Here we search for the share of Ge replaced by C that gives SiGe (zinc blende) a lattice parameter a of 5.5809 Å, within 0.0600 Å, using PBEsol in CP2K. Keep in mind that runs can be done at 0, 25, 75 and 100 % and nowhere in between.

A first run at 75 % gives 4.6740 Å. The result lies below the target. A second run at 100 % shows which way to go: it gives 4.3669 Å.

Draw a straight line through the last two results: it hits the target near 1 %. The nearest setting we can use is 0 %, and it gives 5.5984 Å. That is close enough to 5.5809 Å, so we stop.